Worked example: the biaxial strain in the (010) plane at which SiGe (Imm2) reaches a given volume per atom

For SiGe (Imm2) we seek the biaxial strain in the (010) plane that brings its volume per atom to 21.6 Å³, allowing a tolerance of 0.1 Å³. The calculations are run with PBEsol in VASP 6.6.1. Only the settings -0.5, 0, +0.5 and +1 % can be computed. Intermediate values are not available.

The opening run is made at -0.5 %, and it returns 21.1 Å³. Our value is too low at this stage. Since stretching a crystal usually gives it more volume, the next setting to try is +0.5 %, and it gives 21.4 Å³. A linear estimate from the last two runs puts the target at roughly +1.17 %. The nearest setting we can use is +1 %, and there the result is 21.6 Å³. This lies within the tolerance, so we are finished after three runs.